Searching crystals that contain aluminium for a target bulk modulus

The aim is to find a crystal among 13 crystals that contain aluminium whose bulk modulus is 163 GPa, accurate to 6 GPa. Candidates are run one at a time with MACE-MPA-0+D3(BJ) in MACE. Earlier calculations provide the volume per atom for every candidate, shown here.

```
candidate	structure	volume per atom (Å³)
AlInCu2O4	Pnnm	11.98
Al3AsP2	Cc	20.93
YAl3O6	R3	9.69
AlSe	R3m	24.53
ScAl2Ag3O6	C2/m	12.05
Al3Ga2As3P2	R3m	21.71
AlGa2InSbP3	Pm	23.36
Al4Ga2Sb3AsP2	P1	24.37
GaAlSb2	P3m1	28.81
ScAl2GaO6	R3	9.61
YAlGaN3	Cm	12.74
YAl2CNO	R-3m	12.09
LiMg2AlSe4	I-42m	24.29
```

For crystals that contain aluminium, previous results suggest that the bulk modulus is usually lower when the volume per atom is larger. This steers the search. For AlSe, the first candidate, the calculated bulk modulus is 39 GPa. Too low, then, so we look for a smaller volume per atom and pick ScAl2GaO6 (9.61 Å³). The result is 211 GPa. The linear estimate from the last two results is a volume per atom of about 13.77 Å³. The closest remaining candidate is YAlGaN3, at 12.74 Å³, which gives 162 GPa. This is the crystal in question, found after three runs.